The search for a given density among crystals of two elements

The question considered here is which of 13 crystals of two elements reaches a density of 4.36 g/cm³ to within 0.30 g/cm³. Calculations in CP2K with optB88-vdW address it, candidate by candidate. The table below gives the mean atomic mass of the candidates, known before the search begins.

| candidate | mean atomic mass (u) |
|---|---|
| SrGa2 (P6/mmm) | 76 |
| SiO2 (P6_222) | 20 |
| RuSe2 (CdI2 type) | 86 |
| SrO (rock salt) | 52 |
| MgAu (CsCl type) | 111 |
| Si5C3 (Cm) | 22 |
| TiAl3 (I4/mmm) | 32 |
| BaH2 (Pnma) | 46 |
| BaO (rock salt) | 77 |
| CsI (CsCl type) | 130 |
| Si4Ge (R-3m) | 37 |
| LuRu (CsCl type) | 138 |
| Li2O (Pnma) | 10 |

Among crystals of two elements, a higher mean atomic mass has generally been found to accompany a higher density in earlier results. The selection of candidates is guided accordingly.

The first candidate is SiO2, with a density of 2.41 g/cm³. To raise the result, a candidate with a higher mean atomic mass is selected, namely BaH2 (46 u). It yields 4.17 g/cm³. The result matches the target of 4.36 g/cm³ within the tolerance, so this crystal is identified as the one sought.